### A wanted lattice parameter a for TaPtGe (P4/nmm) by adjusting the pressure

At which pressure does the lattice parameter a of TaPtGe (P4/nmm) reach 3.919 Å, within 0.005 Å? Runs with PBE in Quantum ESPRESSO answer this. Runs are restricted to 0, 2, 4 and 6 GPa, and the search is confined to these settings.

The first run, at 6 GPa, gives 3.883 Å. It is known that pressure usually shortens the lattice parameters. Because the current value is too low, the next run used 4 GPa and obtained 3.906 Å.

By a straight line through the last two runs, the target lies at about 2.9 GPa. Taking the nearest setting, 2 GPa, the result is 3.929 Å. Between the adjacent settings 2 GPa and 4 GPa the result crosses 3.919 Å, but neither lands within the tolerance, so no available setting fits. The nearest result is 3.929 Å, from 2 GPa. A straight line through both results meets the target at roughly 2.9 GPa.